For GaInAsP (P3m1), the biaxial strain in the (11-20) plane is sought at which the volume per atom comes to 24.36 Å³, with a tolerance of 0.02 Å³. Each run is a PBEsol calculation in VASP. Calculations are available only at -0.5, 0, +0.5 and +1 %.

A first calculation at 0 % yields 24.02 Å³.

So far the value is too low. It is known that stretching a crystal usually gives it more volume. The next run accordingly used +1 % and obtained 24.35 Å³.

The result is close enough to 24.36 Å³ to lie within the tolerance, so the search stops here.